Volume per atom of HfSiC2 (P6_3mc) as a function of biaxial strain in the (0001) plane

Which biaxial strain in the (0001) plane gives HfSiC2 (P6_3mc) a volume per atom of 13.32 Å³, within 0.02 Å³? This is found by calculation, with PBE in GPAW 26.7.0. The choice is restricted to -0.8, 0, +0.8 and +1.6 %.

A first run is made at +0.8 %. It gives 13.49 Å³. The value so far is too high. Since stretching a crystal usually gives it more volume, the next setting is -0.8 %, on the side this points to. It gives 13.17 Å³. On a linear estimate the target lies at about -0.05 %. The nearest setting that can be used is 0 %. It gives 13.33 Å³. That meets the target of 13.32 Å³ within the tolerance, so no further runs are needed.